Here we look for the pressure at which the minimum direct gap of Al2GaInO6 (R3) equals 3.670 eV, within 0.010 eV, based on PBEsol calculations in Quantum ESPRESSO. Runs are available only at the following settings: 0, 2.5, 5 and 7.5 GPa.

Starting at 2.5 GPa, the calculation gives 3.490 eV.

Too low so far. To find out which way to move, a second run is done at 0 GPa, with a result of 3.388 eV.

A linear estimate based on the last two runs suggests 6.9 GPa. Since 7.5 GPa is the nearest setting available, that is where the next run goes. It gives 3.677 eV.

This result is close enough to the target of 3.670 eV, and the search stops after three runs.